Which of 10 crystals that contain copper has a bulk modulus of 137 GPa, within 3 GPa? Candidates are calculated one at a time with PET-OMat-S using UPET 0.3.1. Each candidate has a known volume per atom from previous calculations. The table shows these values.

| candidate | volume per atom (Å³) |
|---|---|
| NiCuSn2 (P-6m2) | 18.30 |
| Cu3Ag7Pd2Sn4 (Pm) | 17.74 |
| Ta2AlCu (Pmmm) | 15.93 |
| CuPdO2 (R-3m) | 11.43 |
| TiNb2CoCu6 (P4mm) | 13.53 |
| CuAg2Ru (P3m1) | 15.24 |
| Al4CuRh (P4/mmm) | 16.73 |
| CuAuSnBi (P3m1) | 22.93 |
| CuPtW6 (Pm-3) | 15.64 |
| AlCoCu2 (P4mm) | 11.91 |

The choice of candidate relies on earlier results for crystals that contain copper. In those results, the bulk modulus is mostly lower where the volume per atom is larger.

The first candidate is CuPdO2. Its bulk modulus comes out as 152 GPa.

The last result is too high. A larger volume per atom should help, so AlCoCu2 (11.91 Å³) is calculated. It gives 151 GPa.

The result is above the target. The next candidate should have a larger volume per atom. That is TiNb2CoCu6, at 13.53 Å³, which gives 151 GPa.

This lies above the target. Next is CuAg2Ru, whose volume per atom is larger, at 15.24 Å³. Its result is 139 GPa.

The result is within the tolerance of the target. This crystal is the answer, found after four runs.